# Which of the crystals of space group P-3m1 has the wanted density

Among 12 crystals of space group P-3m1, I searched for one with a density of 5.711 g/cm³, to within 0.300 g/cm³, calculating candidates one by one with MACE-MPA-0 in MACE. Below are the candidates with their known mean atomic mass.

```
candidate,mean atomic mass (u)
ZnCu2SnO4,47
CaMg2Bi2,101
ZnCd2O3,56
ScIn2N3,53
Nb6CN2,66
SiCO4,17
Ba2SrHf3O9,69
LuIn2BiO6,71
Sn3Te2Se,115
NbMo3N4,55
RbNa2,44
IrMo,144
```

For crystals of space group P-3m1, earlier results suggest that the density is mostly higher when the mean atomic mass is higher. I pick the next candidate with this in mind.

The first candidate is LuIn2BiO6, and its density comes out as 7.975 g/cm³. That is too high, so I take a crystal with a lower mean atomic mass: ZnCu2SnO4, with 47 u. It gives 5.679 g/cm³. So this is the one, found after two runs.